Sought is the biaxial strain in the (10-10) plane at which Pd (hcp) has a volume per atom of 14.71 Å³ (within 0.02 Å³). Calculations with PET-OMAD-S in UPET 0.3.1 are used for this. Runs may be carried out at -2, -1, 0, +1 and +2 %, and at no other settings.

A first run at 0 % gives 14.60 Å³. Because stretching a crystal usually gives it more volume, a value that is too low indicates on which side the next setting should lie. The setting +2 % was taken and yielded 14.84 Å³. A straight line through the last two runs reaches the target at about +0.9 %. The nearest available setting, +1 %, gives 14.70 Å³. The result lies close enough to the target, and no further runs are needed. In total, three runs were made.

The table below lists every run described above, in the order in which it was performed.

| strain (%) | volume per atom (Å³) |
|---|---|
| 0 | 14.60 |
| 2 | 14.84 |
| 1 | 14.70 |